The question is which biaxial strain in the (001) plane brings the in-plane stress of HfTiSi4 (F222) to 3.6 GPa, with a tolerance of 0.8 GPa. It is answered with r2SCAN calculations in VASP 6.6.1. Only the following settings can be computed: -2.4, -1.2, +1.2 and +2.4 %.

Starting at −2.4 %, the result is −9.3 GPa.

The next run uses +1.2 % and gives 3.6 GPa. It was chosen because the value so far is too low and more stretching needs more tensile stress.

This is within the tolerance, and the search ends here.